The question was which of 13 crystals of space group Cm reaches an effective electron mass of 0.50 mₑ within 0.03 mₑ, and we answered it by calculating one candidate at a time with PBE+D3(BJ) in the unnamed plane-wave code.

Earlier calculations provide the band gap for the candidates, as summarised in the table.

\begin{tabular}{lr}
\hline
candidate & band gap (eV) \\
\hline
GaIn3TeSe3 & 0.31 \\
AsP3H16F4 & 5.11 \\
Nb2SeS3Br4 & 1.10 \\
In2SbBr & 0.39 \\
Ga3In3Te4Se2 & 0.40 \\
Sc3BiTe5Se & 0.46 \\
Ta2PtP3F3 & 0.48 \\
Al2SbBr & 0.40 \\
In3TeSeS & 0.38 \\
In6TeSe2S3 & 0.40 \\
W3MoS2O6 & 0.84 \\
GaIn3Se4 & 0.32 \\
TiSn3SeS7 & 0.35 \\
\hline
\end{tabular}

The choice is guided by earlier results for crystals of space group Cm, in which a larger band gap mostly came with a larger effective electron mass.

1. A first calculation for Ga3In3Te4Se2 yields an effective electron mass of 0.20 mₑ.
2. As this falls short of the target, we moved to W3MoS2O6, a crystal with a larger band gap (0.84 eV), which gives 0.75 mₑ.
3. A linear estimate from the last two results points to a band gap of about 0.64 eV. Among those left, Ta2PtP3F3 (0.48 eV) is closest, with a result of 0.52 mₑ.

The result falls within the tolerance, so this is the crystal the search was looking for.